At which biaxial strain in the (0001) plane does the in-plane stress of Si3Ge (R3m) reach -5.5 GPa, within 0.5 GPa? Calculations with PBEsol in GPAW answer this. Calculations can be done at -2.4, -1.2, +1.2 and +2.4 % and at no other setting.

The search begins at +2.4 %, with a result of 4.5 GPa. It is known that more stretching needs more tensile stress. With the current value too high, the search continues at -1.2 %, which yields -2.6 GPa. A straight line through the two latest results crosses the target near -2.7 %. The closest available setting is -2.4 %, and it yields -5.3 GPa. The result lies close enough to -5.5 GPa, so the search stops after three runs.